Finding a crystal with a wanted Young's modulus among crystals of space group Fmmm that contain nickel

Goal of this workflow: among 12 crystals of space group Fmmm that contain nickel, find one whose Young's modulus is within 4.00 GPa of 163.42 GPa. The candidates are calculated one at a time in UPET at the PET-OMat-S level.

From earlier calculations, the mean nearest-neighbour distance of every candidate is already known:

```
candidate     mean nearest-neighbour distance (Å)
Hf3Co4Ni2Si6                                2.366
CoNiB                                       2.120
Fe4Ni                                       2.446
Mn5Fe4Co6Ni                                 2.471
MnFe4Co6Ni5                                 2.475
CoNi3Au2Sn2                                 2.697
MnFe3Co2Ni2                                 2.473
Fe2Co3Ni3                                   2.483
Mn7FeNi8                                    2.501
Co3NiAu2Sn2                                 2.697
Al2Ni3Pt3                                   2.624
Fe3Ni2                                      2.444
```

Previous results for crystals of space group Fmmm that contain nickel show Young's modulus mostly decreasing as mean nearest-neighbour distance increases, so the candidates are chosen with that in mind. For Fe4Ni, the first candidate, we get 156.21 GPa. Too low, so we pick a candidate with a smaller mean nearest-neighbour distance. Fe3Ni2 has 2.444 Å and gives 161.28 GPa. Fe3Ni2 comes out at 161.28 GPa, close enough to 163.42 GPa. That completes the search in two runs.